The task is to find the pressure that gives MgAgSb (half-Heusler) a lattice parameter a of 6.2562 Å within 0.0070 Å. Each run is an LDA calculation in ABINIT 10.8.3. The set of possible settings is fixed: 0, 1.5, 3 and 6 GPa.

Starting at 3 GPa, the result is 6.3261 Å. So far the value is too high. The next setting follows from the fact that pressure usually shortens the lattice parameters, which points to 6 GPa. Its result is 6.2590 Å. That meets the target within the tolerance, and the search ends there.